The lattice parameter a of CdS (zinc blende) should come to 5.6828 Å (tolerance 0.0080 Å). The share of Cd replaced by Mg is varied, and each setting is calculated with PBEsol+D3(BJ) in SIESTA 5.4.2. Runs can be done only at 0, 25, 50, 75 and 100 %.

Run 1, at 25 %, yields 5.7582 Å. The value is above the target. To learn the direction, 75 % is tried next and gives 5.6814 Å. Target reached, and the search ends after two runs.